The question was at which strain along [110] under uniaxial stress the volume per atom of SnSeSN2 (I-4m2) would be 15.44 Å³, with a tolerance of 0.01 Å³. It was answered by runs with PET-MAD-S 1.6 in UPET 0.3.1. Only the settings -1, 0, +1 and +2 % were open to calculation.

A first calculation at 0 % yielded 15.51 Å³. −1 % was tried next and gave 15.44 Å³. It had been chosen because the value was too high and because stretching a crystal usually gives it more volume. This lay within the tolerance, and no further settings were tried.